Finding the pressure that gives MgO (rock salt) a chosen lattice parameter a

Suppose we need the lattice parameter a of MgO (rock salt) to be 4.1097 Å, within 0.0040 Å. We find the pressure that achieves this by calculating with PBE+D3(BJ) in VASP 6.6.1 at one setting after another. The calculations can only be run at the following settings: 0, 3, 6 and 12 GPa.

At 0 GPa, the starting point, the calculation yields 4.2014 Å. The result so far is too high. Since pressure usually shortens the lattice parameters, the next setting should lie on the side that corrects this, so we ran 3 GPa, which gave 4.1769 Å. Drawing a straight line through the last two results, we expect the target near 11.2 GPa. We take the closest setting we can, 12 GPa, and get 4.1122 Å. That is close enough to the target of 4.1097 Å, and no further runs were needed. In total the search took three runs.